To find a crystal among 13 crystals that contain vanadium with a bulk modulus of 284.6 GPa (within 7.0 GPa), candidates were calculated one after another at the MACE-MPA-0 level using MACE. The formation energy of each candidate is known from earlier calculations and is listed in the following table.

```
candidate          formation energy (eV/atom)
VW3Si8 (Cmmm)                         −0.3847
Ti3VSi4Ge4 (Imm2)                     −0.2922
Zr2VN3 (Immm)                         −1.4496
V3Ni8Mo (C2/m)                        −0.1915
TaV2MoP4 (P-6m2)                      −0.7791
TiVSi2 (Pmm2)                         −0.4150
Nb4VN5 (I4/mmm)                       −0.9384
Ta2NbVC2N2 (P3m1)                     −0.5917
V3AlC2 (P6_3/mmc)                     −0.5557
Ta2VSi6 (C222)                        −0.4691
HfV2Co2 (I4/mmm)                       0.0429
ScVSi2Ge2 (Amm2)                      −0.2761
HfVCN (R3m)                           −1.0482
```

Earlier results for crystals that contain vanadium show that those with a higher formation energy mostly have a lower bulk modulus. This guides the choice among the candidates. A first calculation for V3Ni8Mo gives 222.5 GPa. Being too low, this led us to a candidate with a lower formation energy, namely Ta2NbVC2N2 (−0.5917 eV/atom), for which the calculation gives 289.1 GPa. This crystal is therefore the one that was looked for, and the search ends after two runs.